This workflow looks for the biaxial strain in the (001) plane that brings the in-plane stress of ZnTe (zinc blende) to -0.365 GPa, with a tolerance of 0.070 GPa. The calculations use LDA in VASP 6.6.1. No run can be made at settings other than -1, -0.5, +0.5 and +1 %.

At +0.5 %, the first calculation gives 0.356 GPa. A result that is too high can be corrected with a known relation, namely that more stretching needs more tensile stress. Following it, the search continues at -0.5 %, which gives -0.369 GPa. With -0.369 GPa at -0.5 %, the target is met, and the search ends after two runs.